Among 9 crystals of the CsCl type, we search for one whose Fermi velocity equals 4.5 ×10⁵ m/s to within 0.2 ×10⁵ m/s. Each candidate is calculated in turn with AM05 in SIESTA. As a starting point, the following table gives the volume per atom of each candidate, taken from earlier calculations.

```json
[
  {"candidate": "CoNi", "volume per atom (Å³)": 10.6},
  {"candidate": "CoSi", "volume per atom (Å³)": 10.4},
  {"candidate": "ScAl", "volume per atom (Å³)": 18.9},
  {"candidate": "SrCd", "volume per atom (Å³)": 31.5},
  {"candidate": "MgMn", "volume per atom (Å³)": 16.3},
  {"candidate": "CaCd", "volume per atom (Å³)": 26.4},
  {"candidate": "SrHg", "volume per atom (Å³)": 29.0},
  {"candidate": "ScRu", "volume per atom (Å³)": 15.9},
  {"candidate": "FeNi", "volume per atom (Å³)": 11.0}
]
```

Among crystals of the CsCl type, a larger volume per atom has mostly gone together with a higher Fermi velocity in earlier results, and the search makes use of this.

For CoSi, the first candidate, the calculated Fermi velocity is 2.6 ×10⁵ m/s.

Since the value is too low, we move to a crystal with a larger volume per atom, namely ScAl at 18.9 Å³. Its result is 4.6 ×10⁵ m/s.

Since this result falls within the tolerance, this is the crystal that was sought, found after two runs.